Calculations with PBE in CP2K are used to search 16 crystals of three elements. The target is an effective hole mass of 2.263 mₑ, with a tolerance of 0.090 mₑ. One candidate is calculated at a time.

The band gap of each candidate is known from earlier calculations. The values are listed below.

```
candidate          band gap (eV)
Li9Bi2Sb (Immm)             0.33
Sc2AlN3 (R3)                1.72
HfSi6C7 (R3m)               1.10
PbZrO3 (I4/m)               2.42
Sr4Se3S (Pm-3m)             2.24
Mg3Te2S (I-4m2)             1.87
Ba3Sc2S6 (I4/mmm)           1.16
Si5Ge6Sn (C2)               0.46
NbVO5 (Pmn2_1)              1.71
La4N3F3 (P2/m)              0.84
CdPb3Se4 (C2/m)             0.75
Al4Sb3As (P-43m)            0.70
HfTi3O8 (Immm)              1.91
YTaO4 (Cmmm)                2.73
ZrWO5 (Pmm2)                1.17
GaBiO3 (R-3c)               2.19
```

The choice is guided by a trend. For crystals of three elements, those with a larger band gap mostly show a larger effective hole mass. The starting candidate is Ba3Sc2S6. The value obtained is 0.621 mₑ. Too low. We move to a larger band gap and select PbZrO3, with 2.42 eV. There the value is 1.198 mₑ. The value is too low. A larger band gap is called for, so YTaO4 comes next (2.73 eV). The result is 2.305 mₑ. With this result the target is met. The search ends here.